**Solving for strain along [1-100] under uniaxial stress at a prescribed uniaxial stress of Li2MnN2 (P-3m1)**

Task: find the strain along [1-100] under uniaxial stress at which Li2MnN2 (P-3m1) has a uniaxial stress of 2.62 GPa (tolerance 0.50 GPa). Method: PET-OMat-S, in UPET. Given: calculations can be carried out at -1.5, -0.75, +0.75 and +1.5 % and at no intermediate or further setting.

Run 1 (+1.5 %): 4.60 GPa.

The value is too high. Given that more stretching needs more tensile stress, the appropriate next setting is -0.75 %. The run with -0.75 % gives -2.48 GPa.

The linear estimate is about +0.87 %, and the nearest setting available is +0.75 %. It gives 2.33 GPa.

This is close enough to the target, and the search ends here after three runs.